Using MACE at the MACE-MPA-0+D3(BJ) level, we looked for a crystal among 17 crystals that contain indium whose bulk modulus is 85.21 GPa, within 4.00 GPa, one calculation at a time. From earlier calculations, the candidates have the following volumes per atom:

| candidate | structure | volume per atom (Å³) |
|---|---|---|
| Al4GaIn5P10 | Pm | 22.9 |
| Al2GaIn2P5 | Pm | 22.4 |
| YAl2InO6 | Cm | 12.5 |
| Al3In3Sb5As | Pmm2 | 30.5 |
| Al3Ga2InAs5P | Cm | 23.2 |
| AlGaIn2Se6 | P-6m2 | 24.4 |
| In2CuAuO4 | C2/m | 14.6 |
| Ga5InAs6 | P3m1 | 23.9 |
| GaInAs2 | P-4m2 | 25.8 |
| Al2In2As3P | Pmm2 | 24.7 |
| Al2GaInSb4 | P-4m2 | 30.2 |
| ScInCu2O4 | P312 | 13.5 |
| MgZn2GaInO6 | Pm | 12.1 |
| ScTa2InO8 | P2 | 12.0 |
| In2SeS | P3m1 | 28.8 |
| GaInS2 | P3m1 | 24.2 |
| AlGaIn2Sb3As | Pmm2 | 29.9 |

Going by earlier results for crystals that contain indium, candidates with a larger volume per atom should mostly have a lower bulk modulus, so the choice is made on that basis.

Starting with YAl2InO6, we obtain 137.10 GPa.

The result is above the target, so we moved to Al2GaIn2P5, whose volume per atom is larger at 22.4 Å³. It gives 89.02 GPa.

This crystal matches the target of 85.21 GPa, and the search stops.